Matching a target density among crystals of three elements

The question was which of 12 crystals of three elements had a density of 6.07 g/cm³, within 0.20 g/cm³. The density was calculated for one candidate at a time with PBE+D3(BJ) in the unnamed code. For all candidates, the mean atomic mass was known beforehand:

```
candidate  structure  mean atomic mass (u)
ScVCl6         P-31m                  38.6
KAlTe2          Amm2                  80.3
NaBiSe2         R-3m                  97.5
ZrPt3Se8       P-3m1                 109.0
Ti2Se3S         P3m1                  60.8
CdSnO2          P4mm                  65.8
VSn2S6         P-3m1                  53.4
Sb2Te2Se         R3m                 115.5
W3MoSe8           Pm                 106.6
TaWS4           Pmma                  82.2
HfSiO4         F-43m                  45.1
NbSn3Te8       P-6m2                 122.5
```

For crystals of three elements, earlier results indicated that the density was mostly higher where the mean atomic mass was higher. This rule guided the search.

The first candidate was NbSn3Te8, whose density came out as 7.03 g/cm³. The result was too high, so a crystal with a lower mean atomic mass was taken next: ZrPt3Se8, whose mean atomic mass is 109.0 u. It gave 8.47 g/cm³. The value for ZrPt3Se8 ran against the rule of thumb. The mean atomic mass was therefore not the only factor. To bring the value down, KAlTe2 was calculated next, its mean atomic mass being 80.3 u and thus lower. The result was 4.27 g/cm³. From the last two results, a straight line gave a mean atomic mass of about 92.6 u for the target. NaBiSe2, at 97.5 u, was the nearest remaining crystal and gave 6.21 g/cm³. As this crystal met the target of 6.07 g/cm³, it was taken as the result of the search.